## Search over strain along [001] under uniaxial stress for a chosen phonon-limited electron mobility at 300 K of CaSe (rock salt)

At which strain along [001] under uniaxial stress does the phonon-limited electron mobility at 300 K of CaSe (rock salt) reach 71.2 cm²/(V s), within 0.4 cm²/(V s)? I answer this with PBEsol calculations in Quantum ESPRESSO 7.5. For the mobility, the bands were fitted to HSE06 in VASP, and the electron–phonon couplings come from a GGA in Quantum ESPRESSO. The workflow only runs at a fixed set of settings, so I can choose among 0, +1, +2 and +3 % and no other values.

My first run is at 0 % and gives 74.6 cm²/(V s). Because the first run, at the end of the range, gave a value that was too high, I could only move in one direction. I chose +2 % and obtained 68.6 cm²/(V s). A linear estimate from the last two runs puts the target near +1.1 %, so I run at +1 %, the closest setting available. It gives 71.4 cm²/(V s). The search is complete after three runs, as the result falls within the tolerance.

Below is the full list of runs described above, from first to last.

```
strain (%)  electron mobility at 300 K (cm²/(V s))
0                                             74.6
2                                             68.6
1                                             71.4
```